This section determines the isotropic strain at which the shortest interatomic distance of BP (zinc blende) reaches 1.971 Å, within 0.004 Å. The question is answered by calculations with PBE in the unnamed plane-wave code. Calculations can be performed only at the following settings: -3, -0.5, 0 and +1 %.

The starting point is +1 %, which gives 1.989 Å. It is known that stretching the lattice lengthens the bonds. As the value at this stage is too high, the search proceeds to -0.5 %, which gives 1.960 Å. A straight line through the last two runs reaches the target at about +0.07 %. The nearest available setting is 0 %, which gives 1.969 Å. The value falls within the accepted tolerance, which brings the search to an end after three runs.